## Control of in-plane stress in Si4Ge (Cm) by biaxial strain in the (100) plane

We seek the biaxial strain in the (100) plane for which the calculated in-plane stress of Si4Ge (Cm) equals 0.9 GPa within 0.2 GPa. All runs use PBE in GPAW. Runs can be carried out at -1, -0.5, +0.5 and +1 %, and at no other setting.

We begin at −1 %, which yields −1.9 GPa.
The current value is too low, and more stretching needs more tensile stress. Accordingly, −0.5 % is chosen next. It gives −1.0 GPa.
A straight line through the last two runs reaches the target at about +0.56 %. The nearest available setting is +0.5 %, which gives 0.9 GPa.
This meets the target of 0.9 GPa within the tolerance. The search is complete.